In this example we had 14 crystals that contain magnesium and wanted to find one with a density of 5.59 g/cm³, within 0.10 g/cm³. We calculated the density with MACE-MPA-0 in MACE 0.3.16, one candidate at a time.

The table below lists the mean atomic mass of each candidate, which was already known before the search.

```
candidate            mean atomic mass (u)
Mg6Te5Se (Cmmm)                        72
MgSnSeC (Pmm2)                         58
Mg2SiO4 (P6_3mc)                       20
MgSnO2 (Pm)                            44
Mg5ZnO6 (Amm2)                         24
MgIn2SnO6 (P-6m2)                      47
MgZn2CdO4 (I4/mmm)                     41
Mg3ZnO4 (C2/m)                         25
MgCu2SiSe4 (Pmn2_1)                    62
Mg2TiB6 (C2/m)                         18
MgZnHgTe3 (Imm2)                      112
MgZn2S3 (P-3m1)                        42
MgTi4CoO8 (F-43m)                      29
MgZn2O3 (C2/m)                         34
```

Among crystals that contain magnesium, a higher mean atomic mass had mostly gone together with a higher density in earlier results. This pattern helped us decide which candidate to try.

Our first calculation was for MgIn2SnO6, which gave 5.92 g/cm³. Too high. We moved to a crystal with a lower mean atomic mass and chose MgZn2CdO4, at 41 u. Its result was 6.25 g/cm³. The result for MgZn2CdO4 moved away from the target, against the rule of thumb. So the mean atomic mass was not all that mattered. We continued the search. Since the value was too high, the next candidate needed a lower mean atomic mass. We took Mg5ZnO6 (24 u), which gave 3.45 g/cm³. A straight line through the last two results gave about 37 u for the mean atomic mass we needed. The closest candidate still available was MgZn2O3, at 34 u, and it gave 5.61 g/cm³. Its result fell within the tolerance of the target, and we ended the search after four runs.